**Locating a chosen volume per atom among crystals that contain oxygen**

Which of 8 crystals that contain oxygen has a volume per atom of 15.00 Å³, within 0.10 Å³? To find out, the volume per atom is calculated with BLYP+D3(BJ) in the unnamed code for one candidate at a time.

Already available for all candidates is the mean atomic mass, listed in the following table.

```
candidate                  mean atomic mass (u)
MgZn2O3 (P-3m1)                           33.84
Al2O3 (P-3m1)                             20.39
BaZrO3 (cubic perovskite)                 55.31
CoO (rock salt)                           37.47
ZnO (wurtzite)                            40.69
TiO2 (P2_1/c)                             26.62
TiO2 (P4_2/mnm)                           26.62
MgO (rock salt)                           20.15
```

Among crystals that contain oxygen, a higher mean atomic mass has mostly gone together with a larger volume per atom in earlier results, and the search makes use of this.

Calculated first, MgZn2O3 has a volume per atom of 9.69 Å³. Being too low, the value points to a higher mean atomic mass. Accordingly, BaZrO3 (55.31 u) is calculated next, giving 14.97 Å³. The crystal sought is therefore this one, found within the tolerance of the target after two runs.